# Finding a crystal with a set shear modulus among crystals of two elements

The question is which of 14 crystals of two elements has a shear modulus of 243.5 GPa, within 8.0 GPa. I answer it by calculating the candidates one after another with AM05 in SIESTA 5.4.2.

Here are the known values of the mean nearest-neighbour distance for the candidates, taken from earlier calculations.

| candidate | structure | mean nearest-neighbour distance (Å) |
|---|---|---|
| SrLa | R-3m | 3.848 |
| LiAl | Fd-3m | 2.740 |
| Ni3Au | Cu3Au type | 2.569 |
| NaCd3 | Cu3Au type | 3.141 |
| CsCl | CsCl type | 3.575 |
| AlRh | CsCl type | 2.576 |
| NbN | rock salt | 2.193 |
| PtSb | NiAs type | 2.754 |
| SnTe | rock salt | 3.171 |
| LiLa3 | Cu3Au type | 3.569 |
| WN2 | P6_3/mmc | 1.635 |
| SiO2 | rutile | 1.767 |
| WN | WC type | 2.185 |
| HfCu | CsCl type | 2.759 |

Among crystals of two elements, earlier results show that a larger mean nearest-neighbour distance mostly goes with a lower shear modulus. I let this guide which candidate to try.

First I calculated SrLa, and the shear modulus is 10.6 GPa. The value is too low. So the next pick is SiO2, whose mean nearest-neighbour distance is smaller, at 1.767 Å. It gives 205.3 GPa. Since the result is too low, I moved to WN2, whose mean nearest-neighbour distance is smaller at 1.635 Å. The result is 238.5 GPa. This is the crystal I was looking for, so the search ends after three runs.